Find, among 13 crystals that contain chlorine, one with a band gap of 0.967 eV within 0.200 eV. Each candidate is calculated in turn with optB88-vdW in CP2K 2026.2. Start from formation energy, known for each candidate from earlier calculations.

```
candidate,formation energy (eV/atom)
NbSbCl8 (Cmmm),-1.165
Cs2SnCl6 (Fm-3m),-1.785
InCuBrCl (Amm2),-0.626
ZnCdAsCl (P3m1),-0.534
HfCl4 (P2/c),-2.114
KAuCl4 (P2_1/c),-1.158
InAuBrCl (Amm2),-0.607
ZrHfBr4Cl4 (P2),-1.963
CsSnI2Cl (P4/mmm),-1.399
HfCl4 (C2/c),-2.154
La2I3Cl3 (Amm2),-2.318
HfTiBrN2Cl (Pm),-1.949
BaCSNCl (P2_1/m),-1.337
```

Use the trend found earlier for crystals that contain chlorine: a higher formation energy mostly means a smaller band gap.

1. Candidate 1 is Cs2SnCl6, which gives 2.119 eV.
2. Since the value is too high, BaCSNCl follows, its formation energy being higher at -1.337 eV/atom. It yields 4.019 eV.
3. The value for BaCSNCl is further off than before, against the rule of thumb. Formation energy is not all that matters, and the search continues. To bring the value down, we choose a higher formation energy. ZnCdAsCl has -0.534 eV/atom and gives 0.000 eV.
4. The last two results, on a straight line, meet the target at a formation energy of about -0.727 eV/atom. Nearest among those left: InCuBrCl, -0.626 eV/atom, giving 0.000 eV.
5. The result is below the target, so we move to a lower formation energy and take KAuCl4, at -1.158 eV/atom. Result: 1.064 eV.

This is the one looked for. It agrees with 0.967 eV within the tolerance.